Finding the biaxial strain in the (001) plane that gives Si2SnCO8 (C2) the desired density

At which biaxial strain in the (001) plane does the density of Si2SnCO8 (C2) come to 3.485 g/cm³, within 0.005 g/cm³? The question was answered with MACE-MPA-0 calculations carried out in MACE. Runs are available at -2.25, -1.5, -0.75 and 0 % and at no other settings, which means the setting in question can only be one of these.

The search begins at 0 %, where the result is 3.447 g/cm³.

It is known that stretching a crystal usually lowers its density. With the current value too low, this pointed the search toward -0.75 %, and the run there gave 3.483 g/cm³.

The target of 3.485 g/cm³ is reached at -0.75 %, which gives 3.483 g/cm³, after two runs.